This entry seeks the thickness of a film with (0001) faces at which VSi2 (P6_222) has a work function of 4.185 eV. A deviation of 0.004 eV is accepted. The runs use PBEsol in VASP 6.6.1. Only the settings 4.2, 6.3, 8.4 and 10.5 Å are available for runs.

At 6.3 Å the result is 4.202 eV. This is too high. One run does not show which way to go. A second run at 8.4 Å gives 4.198 eV. The trend is right but incomplete. The run at 10.5 Å, further along, gives 4.188 eV. The tolerance is met. The search is complete after three runs.